# Finding the biaxial strain in the (11-20) plane at which Ru (hcp) reaches a target volume per atom

The question: at which biaxial strain in the (11-20) plane does the volume per atom of Ru (hcp) reach 13.33 Å³, within 0.03 Å³? We answer it with r2SCAN calculations in VASP. The available settings are -3.6, -2.4, -1.2 and 0 %. No other values can be run.

First run: -2.4 %. Result: 13.13 Å³. We try 0 % next, because the value is too low and stretching a crystal usually gives it more volume. The run gives 13.55 Å³. From the last two runs, a linear estimate gives about -1.3 %. The closest setting we can use is -1.2 %. This gives 13.33 Å³. This is within the tolerance. The search ends after three runs.